Suppose we want the density of TiVC2 (R-3m) to be 5.66 g/cm³, give or take 0.02 g/cm³. What biaxial strain in the (11-20) plane is needed? Calculations with PET-OMAD-S, using UPET, will tell us. You cannot pick any setting you like, though. A run can be carried out at -2, -1, 0, +1 and +2 % only.

Starting at 0 %, we obtain 5.52 g/cm³.

So far the value is too low. Since stretching a crystal usually lowers its density, the next setting to try is −2 %, which gives 5.67 g/cm³.

This lies within the tolerance, so the search is finished after two runs.

An interpolation between the runs suggests that exactly 5.66 g/cm³ lies at about −1.87 %.